## Screening crystals that contain tellurium for minimum direct gap

This section identifies which of 10 crystals that contain tellurium has a minimum direct gap of 2.4 eV, within 0.1 eV. The minimum direct gap is calculated for one candidate at a time with PBE+D3 in GPAW 26.7.0. The calculations start from structures that had already been relaxed with PBEsol.

The table below lists the candidates together with their known mean atomic mass.

| candidate | structure | mean atomic mass (u) |
|---|---|---|
| TeO2 | P4_32_12 | 53.20 |
| BiSbTe2Se | Cm | 132.98 |
| BeTe | zinc blende | 68.31 |
| Zn2TeSe | R3m | 84.33 |
| GeTe2O6 | P2_1/c | 47.09 |
| MgTe | P6_3mc | 75.95 |
| MgCdTe2 | R3m | 97.98 |
| MgTe2 | Pa-3 | 93.17 |
| ZnCdTe2 | R3m | 108.25 |
| KAlTe2 | I4/mcm | 80.32 |

Among crystals that contain tellurium, a higher mean atomic mass has in earlier results mostly gone together with a smaller minimum direct gap, and the selection follows this relation. BiSbTe2Se is taken first and gives 0.2 eV. A result below the target calls for a crystal with a lower mean atomic mass. The next candidate, MgTe2 (93.17 u), gives 1.1 eV. As the result falls short of the target, the next candidate has a lower mean atomic mass. This is BeTe, at 68.31 u, which gives 3.8 eV. Following a straight line through the two most recent results leads to a mean atomic mass near 81.20 u. The next candidate is therefore KAlTe2, at 80.32 u, giving 1.7 eV. A straight line through the last two results places the target at a mean atomic mass of about 76.32 u. Of the remaining candidates, MgTe comes closest (75.95 u) and gives 2.3 eV. The result matches the target of 2.4 eV within the tolerance, so this is the crystal that was looked for.